Search for the pressure that gives PtS (P4_2/mmc) a target volume per atom

At which pressure does the volume per atom of PtS (P4_2/mmc) come to 18.1 Å³, within 0.1 Å³? Calculations with r2SCAN, run in VASP 6.6.1, are used to answer this. Runs are restricted to the settings 0, 4, 8 and 16 GPa.

At 0 GPa, the first result is 18.7 Å³. So far the result is too high. It is known that pressure lowers the volume per atom. The next setting was therefore 4 GPa, which gave 18.2 Å³. With this, the target of 18.1 Å³ is matched within the tolerance. The search ends here.